### Finding the pressure that gives Y2ScAlN4 (P2/m) a chosen band gap

For Y2ScAlN4 (P2/m), a band gap of 0.597 eV is targeted, with a tolerance of 0.004 eV. The pressure is varied, and each setting is calculated with r2SCAN in GPAW. The calculations are available only at the following settings: 0, 2, 4 and 6 GPa.

The search begins at 2 GPa, which gives 0.654 eV. The result lies above the target. To find the direction, a second run follows at 6 GPa, giving 0.598 eV. This value is within the tolerance. The search ends after two runs.